The question is which of 9 crystals that contain silver has a minimum direct gap of 0.966 eV, within 0.070 eV. We calculate the minimum direct gap one candidate at a time, with HSE06 in VASP. The mean atomic mass is already known for each candidate, as listed below.

<table>
<tr><th>candidate</th><th>mean atomic mass (u)</th></tr>
<tr><td>Ag2GeTeS2 (Imm2)</td><td>80.0</td></tr>
<tr><td>AlGaAg2S4 (I-4)</td><td>55.1</td></tr>
<tr><td>AlAgHg2S4 (I-42m)</td><td>83.0</td></tr>
<tr><td>Ga2CuAgSe4 (I-4)</td><td>78.3</td></tr>
<tr><td>AlAgS2 (P-4m2)</td><td>49.7</td></tr>
<tr><td>Al2CuAgO4 (P-6m2)</td><td>36.2</td></tr>
<tr><td>MgAg2GeSe2S2 (Fmm2)</td><td>66.8</td></tr>
<tr><td>ZnInAgTe3 (Cm)</td><td>111.8</td></tr>
<tr><td>ZnAg2GeSe2S2 (Fmm2)</td><td>72.0</td></tr>
</table>

Earlier results for crystals that contain silver show that those with a higher mean atomic mass mostly have a smaller minimum direct gap, and this guides the choice. For Al2CuAgO4, the first candidate, the minimum direct gap is 3.460 eV. Since the value is too high, we pick a candidate with a higher mean atomic mass. That is AlAgHg2S4, at 83.0 u, which yields 1.601 eV. That is too high, so we turn to a crystal with a higher mean atomic mass: ZnInAgTe3, whose mean atomic mass is 111.8 u. It gives 1.002 eV. That matches the target of 0.966 eV, so this crystal is the one sought.